Which pressure puts the volume per atom of ScInPI (P4mm) where we want it

To find the pressure that brings the volume per atom of ScInPI (P4mm) to 23.814 Å³ (within 0.300 Å³), I ran a series of optB88-vdW calculations with CP2K 2026.2. You can't pick an arbitrary value here. Runs are possible only at 0, 1.5, 3 and 4.5 GPa.

At 0 GPa the result is 30.732 Å³. The value so far is too high. Since pressure lowers the volume per atom, the next setting to try is 3 GPa, and that gives 24.576 Å³.

We moved toward the target but didn't reach it, so I continued to 4.5 GPa, which gives 23.777 Å³. That meets the target within the tolerance, and the search ends here. An interpolation between the runs puts exactly 23.814 Å³ near 4.43 GPa.